This entry records a search over share of S replaced by Te for ZrS3 (P2_1/m). The target is a lattice parameter c of 10.0475 Å, within 0.0040 Å, and each run is a rev-vdW-DF2 calculation in VASP 6.6.1. The available runs cover 0, 33.3, 66.7, 83.3 and 100 % and nothing in between.

The run at 0 % comes out at 8.9788 Å. My first run used a setting at one end of the available range, and the value came out too low. That left only the settings on one side. I ran 33.3 % next, and it gave 9.4427 Å.

A straight line through the last two runs reaches the target at about 77 %. The nearest setting available is 83.3 %, which gives 10.0554 Å. The runs at 33.3 % and 83.3 % bracket the target. Next is 66.7 %, between the two: 10.0361 Å. This search has no successful setting. Between the neighbouring settings 66.7 % and 83.3 % the result passes the target of 10.0475 Å, but neither run lands within the tolerance. I record 83.3 %, at 10.0554 Å, as the closest. A straight line between the two results crosses the target at about 77 %.

For reference, here are all the runs from this entry, in the order they were made.

```
share replaced (%),c (Å)
0,8.9788
33.3,9.4427
83.3,10.0554
66.7,10.0361
```